This search looks for the biaxial strain in its plane at which RhO2 (single layer) reaches a mean nearest-neighbour distance of 1.994 Å, within 0.001 Å. I ran the calculations with PBEsol in Quantum ESPRESSO 7.5. The available settings are limited to -2, -1, 0, +1 and +2 %, and I have no runs at any other value.

Starting point: 0 %, result 1.987 Å. So far the result is too low. It is known that stretching a crystal usually moves its atoms apart. On that basis I continued with +2 %, which gave 2.003 Å.

A straight line through the last two runs reaches the target at about +0.9 %. The nearest available setting is +1 %, which gave 1.995 Å. The result lies within the tolerance of the target, so no further runs are needed.

For reference, I collect every run from this section below, in the order they were carried out.

```
strain (%)  mean nearest-neighbour distance (Å)
0                                         1.987
2                                         2.003
1                                         1.995
```